The task is to pick out, from 13 crystals that contain magnesium, a crystal whose band gap is 3.8 eV within 0.2 eV. Each candidate is calculated in turn with HSE06, using VASP. These values were computed on structures that had already been relaxed with PBEsol. We already know the mean atomic mass of all the candidates. They are listed here:

```json
[
  {"candidate": "MgSc4CdO8 (F-43m)", "mean atomic mass (u)": 32},
  {"candidate": "SrCaMg4Sb4 (P2/m)", "mean atomic mass (u)": 71},
  {"candidate": "MgS (rock salt)", "mean atomic mass (u)": 28},
  {"candidate": "MgZnTeSe (R3m)", "mean atomic mass (u)": 74},
  {"candidate": "Mg2SiGeSe6 (R3)", "mean atomic mass (u)": 62},
  {"candidate": "MgBeSe2 (P3m1)", "mean atomic mass (u)": 48},
  {"candidate": "MgCoAsCl (P3m1)", "mean atomic mass (u)": 48},
  {"candidate": "MgSiN2 (R3m)", "mean atomic mass (u)": 20},
  {"candidate": "Mg3HgSe2S2 (P3m1)", "mean atomic mass (u)": 62},
  {"candidate": "Mg4Si2GeSnO12 (P1)", "mean atomic mass (u)": 27},
  {"candidate": "CaMgSiCO6 (R3)", "mean atomic mass (u)": 20},
  {"candidate": "MgGeSe3 (R3c)", "mean atomic mass (u)": 67},
  {"candidate": "Mg2ZnO3 (P-3m1)", "mean atomic mass (u)": 27}
]
```

The choice was guided by earlier results for crystals that contain magnesium, where those with a higher mean atomic mass mostly had a smaller band gap.

The first candidate was Mg4Si2GeSnO12, with a band gap of 4.7 eV.

That is too high, so the next candidate has a higher mean atomic mass: MgSc4CdO8, with 32 u. It gave 5.3 eV.

The result for MgSc4CdO8 did not follow the rule of thumb and moved away from the target. The mean atomic mass is clearly not the only thing that matters, so I kept going. Since the result is above the target, I moved to a higher mean atomic mass and took MgBeSe2 (48 u), which gave 3.7 eV.

That matches the target of 3.8 eV within the tolerance, so this is the crystal I was looking for. It took three runs to find it.